**Crystals of space group P6_3/mmc that contain oxygen with a chosen band gap**

Here we look for a crystal among 10 crystals of space group P6_3/mmc that contain oxygen with a band gap of 0.4 eV, within 0.1 eV, calculating the band gap with WC in GPAW 26.7.0 candidate by candidate. The crystal structures were relaxed with PBEsol before these calculations.

For every candidate, the mean atomic mass is known in advance. Here it is:

```json
[
  {"candidate": "ScAlO3", "mean atomic mass (u)": 24.0},
  {"candidate": "ScInO3", "mean atomic mass (u)": 41.6},
  {"candidate": "GaInO3", "mean atomic mass (u)": 46.5},
  {"candidate": "ScGaO3", "mean atomic mass (u)": 32.5},
  {"candidate": "AlCuO2", "mean atomic mass (u)": 30.6},
  {"candidate": "CuScO2", "mean atomic mass (u)": 35.1},
  {"candidate": "ScAuO2", "mean atomic mass (u)": 68.5},
  {"candidate": "GaCuO2", "mean atomic mass (u)": 41.3},
  {"candidate": "CsAuO2", "mean atomic mass (u)": 90.5},
  {"candidate": "CsInO2", "mean atomic mass (u)": 69.9}
]
```

As a guide, earlier results show that crystals of space group P6_3/mmc that contain oxygen with a higher mean atomic mass mostly have a smaller band gap.

A first calculation for ScAlO3 yields a band gap of 2.8 eV.

Since the result is above the target, a crystal with a higher mean atomic mass comes next. CsInO2, at 69.9 u, gives 2.1 eV.

Too high. Moving to a higher mean atomic mass, the next choice is CsAuO2 (90.5 u), which yields 0.0 eV.

After three runs, the search ends without a match. The results so far and the rule that guided the search point to a mean atomic mass between 69.9 u and 90.5 u, but none of the untried candidates falls in that range. The closest result was that of CsAuO2, at 0.0 eV.